Which of 11 crystals of space group Cmmm has a density of 6.2 g/cm³ within 0.2 g/cm³? Candidates are calculated one after the other with PBEsol in the unnamed plane-wave code. Candidates and their known mean atomic masses:

| candidate | mean atomic mass (u) |
|---|---|
| Co3NiSi8 | 38.35 |
| NbRuO4 | 43.00 |
| Mg2SnPbS4 | 62.84 |
| NbSbTe4 | 120.84 |
| CdCo6Hg2Si3 | 79.29 |
| FeNi6Pt | 75.39 |
| Cr5Fe | 52.64 |
| Pt7Ir | 194.72 |
| SrYCoO4 | 42.78 |
| Fe7Pt | 73.25 |
| GeSn3O8 | 46.40 |

Earlier results for crystals of space group Cmmm show that those with a higher mean atomic mass mostly have a higher density. This guides the choice of candidates.

GeSn3O8 is calculated first and gives 6.7 g/cm³.

The result exceeds the target. The next candidate has a lower mean atomic mass: SrYCoO4 (42.78 u), which gives 6.1 g/cm³.

With this result the target of 6.2 g/cm³ is met. This is the crystal sought.